Goal: among 13 crystals of two elements, find one with a minimum direct gap of 4.06 eV within 0.20 eV. Each candidate is calculated in turn with LDA using GPAW 26.7.0.

Listed below is the formation energy for each candidate, taken from earlier calculations.

| candidate | formation energy (eV/atom) |
|---|---|
| Al4Ge (R-3m) | 0.303 |
| ZrO2 (Pca2_1) | -3.876 |
| MgSe2 (Pa-3) | -0.862 |
| Ga2O3 (R-3c) | -2.188 |
| CdCl2 (Pnnm) | -1.243 |
| TiO2 (C2/m) | -3.387 |
| SiGe11 (P3m1) | 0.005 |
| Ba3Si2 (P4_32_12) | -0.440 |
| BN (wurtzite) | -1.554 |
| CO2 (P4_12_12) | -1.213 |
| NiO2 (P6_3/mmc) | -0.968 |
| Ga3Ru (P4_2/mnm) | -0.393 |
| TiO2 (P4_2/nmc) | -3.300 |

The choice is guided by earlier results for crystals of two elements: where the formation energy is higher, the minimum direct gap is mostly smaller.

For Ba3Si2, the first candidate, the minimum direct gap is 0.46 eV. Below target, so the search moves to a lower formation energy: Ga2O3 at -2.188 eV/atom gives 2.98 eV. From the last two results, a straight line points to a formation energy near -2.937 eV/atom. Running TiO2 (P4_2/nmc), at -3.300 eV/atom, gives 2.44 eV. Contrary to the rule of thumb, TiO2 (P4_2/nmc) takes the result away from the target, showing that formation energy is not the whole story. Searching continues. With the value too low, ZrO2 is tried next for its lower formation energy of -3.876 eV/atom. Result: 4.03 eV. That matches the target of 4.06 eV, so this is the crystal the search was looking for. Total: four runs.